I looked among 12 films with (10-10) faces for a surface energy of 0.83 J/m², within 0.08 J/m². The surface energy was calculated for one candidate after another, with PBE in VASP 6.6.1.

Earlier calculations give the mean nearest-neighbour distance of all candidates, as listed below.

```
candidate	crystal structure	film	mean nearest-neighbour distance (Å)
Cu5W(10-10)	P6_322	7.8 Å	2.49
RuMoP(10-10)	P-62m	15.7 Å	2.35
InN(10-10)	wurtzite	12.4 Å	2.13
MgTe(10-10)	wurtzite	16.0 Å	2.77
MgCdSe2(10-10)	P6_3mc	7.5 Å	2.54
Co2Rh(10-10)	CdI2 type	4.5 Å	2.42
Ni(10-10)	hcp	6.5 Å	2.42
AlP(10-10)	wurtzite	13.5 Å	2.35
NiAgSn2(10-10)	P-3m1	10.8 Å	2.63
CoNi2Si6(10-10)	P-3m1	13.2 Å	2.30
AlIn2P3(10-10)	P-3m1	6.6 Å	2.56
Ba3BiN(10-10)	P6_3/mmc	13.5 Å	2.91
```

I relied on a trend seen in earlier results for films with (10-10) faces: where the mean nearest-neighbour distance is larger, the surface energy mostly falls.

The first candidate is Cu5W(10-10), and its surface energy comes out as 1.98 J/m². Too high, so I looked for a larger mean nearest-neighbour distance and took MgTe(10-10) (2.77 Å). The result is 0.29 J/m². A straight line through the last two results puts the target at a mean nearest-neighbour distance of about 2.68 Å. Of the remaining candidates, NiAgSn2(10-10) comes closest (2.63 Å), and it gives 0.79 J/m². This is the crystal sought, with a value that matches 0.83 J/m² within the tolerance.